The biaxial strain in the (001) plane at which the density of FeNiPdPt (Pmmm) attains 13.044 g/cm³, to within 0.020 g/cm³, is to be determined. For this purpose, calculations are carried out with MACE-MPA-0 using MACE. The settings open to calculation are restricted to -3.6, -2.4, -1.2 and 0 %.

The first run, at 0 %, gives 12.605 g/cm³. The value obtained so far is too low. Since stretching a crystal usually lowers its density, the next run is made at -1.2 %, which gives 12.748 g/cm³.

A straight line drawn through the last two points meets the target at about -3.7 %. The next run is carried out at the nearest available setting, -3.6 %, with the result 13.052 g/cm³. The deviation from the target of 13.044 g/cm³ is within the tolerance, so the search stops here, after three runs in all.